The aim was to find the share of P replaced by Sb for which Al2AsP (R3m) has a lattice parameter a of 4.1217 Å, to a tolerance of 0.0100 Å. Calculations were carried out with MACE-MPA-0 in MACE. Runs are available at 0, 33.3, 66.7 and 100 % and at no other settings.

The first run was performed at 0 % and gave 3.9542 Å. An extreme setting was used for the first run, and its value fell short of the target. The remaining candidates therefore all lay to one side of it. Moving to 66.7 % gave 4.1170 Å. With this value inside the tolerance, the search was concluded.